This memo describes a search among 11 crystals that contain germanium for one with a density of 2.858 g/cm³, within 0.200 g/cm³. Candidates are calculated one by one with PBE in VASP. For all candidates, the mean atomic mass is available in advance, as given in the following table.

```
candidate    structure  mean atomic mass (u)
Pd2SiGe         Pmn2_1                    78
MoGePbO6          P312                    52
SrCaAl7Ge         P4mm                    39
TaCoSi2Ge2         R3m                    74
Ni3PtSi3Ge          Pm                    66
Si3Ge2Sn3C4       P3m1                    53
MgSi2GeAs4         I-4                    57
Ir8Si7Ge            R3                   113
GeSnPb6          P-42m                   179
Mg6SiGeSn         Imm2                    41
Si2Ge3Sn            Cc                    65
```

For crystals that contain germanium, earlier results indicate that the density is mostly higher where the mean atomic mass is higher. This trend is used to select the next candidate.

The initial candidate is Si2Ge3Sn, which gives 4.491 g/cm³. To lower the result, the next crystal has a lower mean atomic mass: Mg6SiGeSn, at 41 u. Its calculation gives 2.906 g/cm³. This is the crystal that was sought, and the search ends.